## A search among crystals that contain chlorine for a given minimum direct gap

The search covers 11 crystals that contain chlorine, with a minimum direct gap of 8.117 eV, within 0.100 eV, as the aim. One candidate at a time is calculated with HSE06@PBE in GPAW 26.7.0. Structural relaxation had been carried out separately, with PBE+D3(BJ). The table gives the known mean atomic mass of each candidate.

<table>
<tr><th>candidate</th><th>mean atomic mass (u)</th></tr>
<tr><td>In4I3Cl (P3m1)</td><td>109.43</td></tr>
<tr><td>NbCl4 (C2/m)</td><td>46.94</td></tr>
<tr><td>MgCdBr2Cl2 (Cm)</td><td>61.24</td></tr>
<tr><td>ZnCl2 (P4_2/nmc)</td><td>45.43</td></tr>
<tr><td>BeCl2 (Ibam)</td><td>26.64</td></tr>
<tr><td>LiAuICl (Pmm2)</td><td>91.56</td></tr>
<tr><td>SiPbCl6 (C2)</td><td>56.00</td></tr>
<tr><td>Ba2SnPbCl8 (P4mm)</td><td>73.68</td></tr>
<tr><td>CaMgCd2Cl8 (P2/m)</td><td>47.73</td></tr>
<tr><td>LiInPCl (R3m)</td><td>47.05</td></tr>
<tr><td>MgHgBr2Cl2 (Cm)</td><td>75.93</td></tr>
</table>

Since earlier results for crystals that contain chlorine mostly pair a higher mean atomic mass with a smaller minimum direct gap, the search is steered accordingly.

1. Starting with LiInPCl, the result is 2.200 eV.
2. Since the result is too low, ZnCl2 is taken next, with its lower mean atomic mass of 45.43 u. It gives 5.242 eV.
3. The result is too low, which points to a lower mean atomic mass. The next candidate is therefore BeCl2, with a mean atomic mass of 26.64 u, and it gives 8.132 eV.

This crystal matches the target, and the search ends here.